## Finding a crystal with a chosen formation energy among crystals that contain lanthanum

We search 11 crystals that contain lanthanum for a formation energy of −3.74 eV/atom, within 0.10 eV/atom. Each candidate needs its own calculation. These use r2SCAN in VASP. We start from known values. The table shows the mean nearest-neighbour distance of each candidate, taken from earlier calculations.

```
candidate    structure  mean nearest-neighbour distance (Å)
La5Sn3Cl      P6_3/mcm                                3.230
LaFe5           P6/mmm                                2.581
LaYSi2O7          C2/m                                1.753
LaPb2BiO6          R-3                                2.231
La2ScInO6       P4/mmm                                2.204
La2YScO6          P3m1                                2.286
La4SiO8           C2/m                                2.127
LaLu5Al2O12         Cm                                1.977
Cs2LiLaF6        Fm-3m                                2.370
La3TiAl2O9        Cmmm                                2.041
KLaTi2O6         Fm-3m                                2.115
```

Among crystals that contain lanthanum, a larger mean nearest-neighbour distance mostly goes with a higher formation energy. This is known from earlier results. It guides the choice of candidates.

Cs2LiLaF6 is calculated first. Its formation energy is −3.57 eV/atom. This is too high. So we pick a crystal with a smaller mean nearest-neighbour distance: La2YScO6, with 2.286 Å. It gives −3.69 eV/atom. This crystal meets the tolerance. The search ends after two runs.